This search looks for the strain along [1-100] under uniaxial stress that gives ZrHfCN (P3m1) a transverse strain of 0.58 %, to within 0.05 %. Each run is a PBEsol calculation in VASP 6.6.1. The possible settings are -2.4, -1.2, +1.2 and +2.4 %. Values between them were not calculated.

The first run, at -1.2 %, gives 0.27 %. So far the value was too low. The search moved to -2.4 % because a crystal that is stretched in one direction usually shrinks across it. This run gave 0.56 %. This is close enough to the target. The search took two runs in all.